A search over pressure for a chosen mean nearest-neighbour distance of Ba2NbSnO6 (P4/mmm)

The aim was to find the pressure at which the mean nearest-neighbour distance of Ba2NbSnO6 (P4/mmm) reached 2.1745 Å, within 0.0020 Å. This was done with r2SCAN calculations in VASP 6.6.1. Only the settings 0, 5, 10 and 15 GPa were available for the runs.

The first run, at 0 GPa, gave 2.2183 Å. At this stage the result was too high. It is known that pressure usually brings the atoms closer together, so the search moved to 10 GPa. There the value was 2.1907 Å. A linear estimate from the last two runs put the target at about 15.9 GPa, so the next run was made at the nearest available setting, 15 GPa. It gave 2.1748 Å. With 2.1748 Å at 15 GPa, the target was met, after three runs.